## Target volume per atom for Ti3VO8 (C222): search over biaxial strain in the (100) plane

At which biaxial strain in the (100) plane does the volume per atom of Ti3VO8 (C222) come to 11.609 Å³, within 0.010 Å³? Calculations with PET-OMat-S in UPET are used to answer this. Calculations are available only at the following settings: -2.25, -1.5, -0.75 and 0 %.

Run 1 is made at -2.25 % and gives 11.436 Å³.

It is known that stretching a crystal usually gives it more volume. As the value was too low, the search moved to -0.75 %, and the result was 11.604 Å³. The result agrees with the target of 11.609 Å³ within the tolerance, so no further runs were made.